# Screening crystals that contain silicon for a target effective electron mass

We want to find, among 10 crystals that contain silicon, one whose effective electron mass is 0.08 mₑ to within 0.02 mₑ. Each candidate is calculated in turn with PBEsol in the unnamed code.

Earlier calculations already give the band gap of each candidate, as listed in the table below.

| candidate | structure | band gap (eV) |
|---|---|---|
| CdSiO3 | Imm2 | 1.6 |
| In4SiSnO10 | Amm2 | 1.3 |
| ZrSi2O6 | C222 | 5.1 |
| ZnSi2SnO7 | C2 | 3.1 |
| Si2CO6 | C222 | 5.9 |
| Ga4SiGeS2 | I-4 | 1.0 |
| HfSi4Ge3O16 | P1 | 4.4 |
| Mg2SiGeN4 | I-4 | 3.4 |
| Li2HgSiSe4 | I-42m | 1.2 |
| SnSiO4 | F-43m | 3.0 |

Among crystals that contain silicon, a larger band gap has mostly gone together with a larger effective electron mass in earlier results. We use this to choose the next candidate. The search begins with Mg2SiGeN4, at 0.35 mₑ. Because the result is too high, we choose Li2HgSiSe4 next, whose band gap of 1.2 eV is smaller. Its value is 0.16 mₑ. The target lies below this value. The next crystal should have a smaller band gap, and Ga4SiGeS2, at 1.0 eV, is chosen. Its result is 0.08 mₑ. This crystal meets the tolerance, and the search closes after three runs.